Finding the share of Ge replaced by Sn that gives SiGe3O8 (C2/m) a target mean nearest-neighbour distance

The task is to find the share of Ge replaced by Sn at which SiGe3O8 (C2/m) has a mean nearest-neighbour distance of 1.84 Å, to within 0.01 Å. The mean nearest-neighbour distance is calculated with WC in SIESTA. Only the settings 0, 33.3, 66.7 and 100 % are available for the runs, so the answer has to be one of these.

At 33.3 %, the first calculation gives 1.86 Å. Too high so far. To learn which way the value moves, we make a second run at 0 %, which gives 1.84 Å. That result is close enough to 1.84 Å, and the search stops after two runs.